Finding the pressure that gives Lu (hcp) a chosen density

We want the density of Lu (hcp) to come to 10.3 g/cm³, within 0.1 g/cm³, and ask which pressure achieves this. The answer comes from PET-MAD-S 1.6 calculations in UPET. The choice is restricted to 0, 2, 4 and 8 GPa, since these are the only settings at which a run can be made.

At 2 GPa, the starting point, the result is 10.8 g/cm³. So far the value is too high. Physics gives a clear hint here: pressure raises the density. Following that hint, we move to 0 GPa and obtain 10.3 g/cm³. That is close enough to the target of 10.3 g/cm³, so we stop.